### Search among crystals that contain indium for a crystal with a prescribed density of states near the Fermi level

We sought which of 16 crystals that contain indium has a density of states near the Fermi level of 0.237 states/eV per atom, within 0.030 states/eV per atom, calculating the density of states near the Fermi level one candidate at a time with r2SCAN in VASP.

The mean nearest-neighbour distance of each candidate is known from earlier calculations and is listed in the following table.

```json
[
  {"candidate": "In4CoPd", "structure": "P4/mmm", "mean nearest-neighbour distance (Å)": 2.69},
  {"candidate": "YInPd", "structure": "half-Heusler", "mean nearest-neighbour distance (Å)": 2.88},
  {"candidate": "InAg2AuPd", "structure": "R3m", "mean nearest-neighbour distance (Å)": 2.81},
  {"candidate": "GaIn3Te3Se", "structure": "Immm", "mean nearest-neighbour distance (Å)": 2.95},
  {"candidate": "InB2Sb3", "structure": "Imm2", "mean nearest-neighbour distance (Å)": 2.38},
  {"candidate": "Ca3In", "structure": "Fm-3m", "mean nearest-neighbour distance (Å)": 3.49},
  {"candidate": "LiIn2Pt", "structure": "Heusler", "mean nearest-neighbour distance (Å)": 2.84},
  {"candidate": "In2Au2SnSb", "structure": "R3m", "mean nearest-neighbour distance (Å)": 2.86},
  {"candidate": "InCuAg4Sn2", "structure": "Pm", "mean nearest-neighbour distance (Å)": 2.78},
  {"candidate": "InCu", "structure": "R-3m", "mean nearest-neighbour distance (Å)": 2.77},
  {"candidate": "In2TeS2", "structure": "I4/mmm", "mean nearest-neighbour distance (Å)": 2.84},
  {"candidate": "InAuPd6", "structure": "P4/mmm", "mean nearest-neighbour distance (Å)": 2.81},
  {"candidate": "TiInFeCo", "structure": "F-43m", "mean nearest-neighbour distance (Å)": 2.60},
  {"candidate": "AlInO3", "structure": "cubic perovskite", "mean nearest-neighbour distance (Å)": 1.99},
  {"candidate": "InS", "structure": "rock salt", "mean nearest-neighbour distance (Å)": 2.82},
  {"candidate": "LiIn", "structure": "R-3m", "mean nearest-neighbour distance (Å)": 3.03}
]
```

Earlier results for crystals that contain indium show that those with a larger mean nearest-neighbour distance mostly have a higher density of states near the Fermi level. This guides the choice among the candidates. The first candidate is YInPd, with a calculated density of states near the Fermi level of 1.385 states/eV per atom. As the result is too high, InB2Sb3 was taken next because of its smaller mean nearest-neighbour distance, 2.38 Å, and it gives 0.054 states/eV per atom. A linear estimate from the last two results places the target near a mean nearest-neighbour distance of 2.45 Å. The closest remaining candidate is TiInFeCo, with 2.60 Å. It gives 0.246 states/eV per atom. This matches the target of 0.237 states/eV per atom within the tolerance, so this crystal is the one in question.